At which biaxial strain in the (110) plane does the density of Cs2YAgF6 (Fm-3m) reach 4.88 g/cm³, within 0.01 g/cm³? Calculations with r2SCAN in the unnamed code answer this. Runs can only be done at 0, +1.5, +3 and +4.5 %. Nothing in between is available.

At +4.5 %, the first calculation yields 4.70 g/cm³. The value so far is too low. Since stretching a crystal usually lowers its density, the next run moves to +3 %, which gives 4.76 g/cm³. Joining the last two results by a straight line gives about 0.0 % for the target. At 0 %, the nearest setting, the result is 4.88 g/cm³. That is close enough to the target of 4.88 g/cm³, so the search stops here after three runs.